Finding a crystal with a target mean nearest-neighbour distance among crystals of space group Pm

Among 17 crystals of space group Pm, we look for a mean nearest-neighbour distance of 2.505 Å, within 0.040 Å, by computing one candidate at a time with PBEsol in VASP. The candidates and their known mean atomic mass are as follows.

| candidate | mean atomic mass (u) |
|---|---|
| AlIn3N4 | 53.4 |
| Sn4Te3S | 111.2 |
| CoNi2PtGe4 | 82.7 |
| MgZn2GaInO6 | 39.6 |
| Ge3SnSe4 | 81.6 |
| Mg2ZnNiO4 | 29.6 |
| CuAg5Sb2 | 105.8 |
| AlIn3PN3 | 55.6 |
| FeCoSb2PS | 70.2 |
| NbSb2PO10 | 37.7 |
| Cd4TeSe2S | 95.9 |
| ZnCd2HgSe3S | 95.0 |
| Si6GeSn4C | 60.7 |
| In6AsP5 | 76.6 |
| K2H2SO | 21.4 |
| Sc2V2AlGaAs2 | 54.8 |
| Zr3NiSi4 | 55.6 |

Among crystals of space group Pm, earlier results indicate that the mean atomic mass and the mean nearest-neighbour distance mostly rise together, with a higher mean atomic mass pointing to a larger mean nearest-neighbour distance. This guides the search. FeCoSb2PS comes first, with a calculated mean nearest-neighbour distance of 2.316 Å. The value falls short of the target. We therefore choose CoNi2PtGe4, whose mean atomic mass is higher at 82.7 u, and obtain 2.348 Å. The result lies below the target, which points to ZnCd2HgSe3S with its higher mean atomic mass of 95.0 u. It yields 2.489 Å. This crystal fulfils the criterion, which concludes the search.